### Strain normal to the plane of Mo2Te3Se (P-6m2) as a function of biaxial strain in the (0001) plane

The biaxial strain in the (0001) plane is sought at which the strain normal to the plane of Mo2Te3Se (P-6m2) comes to 0.3 %, within 0.1 %. The strain normal to the plane is calculated with rev-vdW-DF2 in VASP 6.6.1. Restriction: the setting is limited to -1, -0.5, +0.5 and +1 %.

Run 1 (−1 %): 0.5 %. It is known that a crystal that is stretched in a plane usually gets thinner across it. With the value too high, the search moves to −0.5 %, which gives 0.2 %. The result lies within the tolerance around the target 0.3 %. The search stops after two runs. For exactly 0.3 %, interpolation between runs points to about −0.667 %.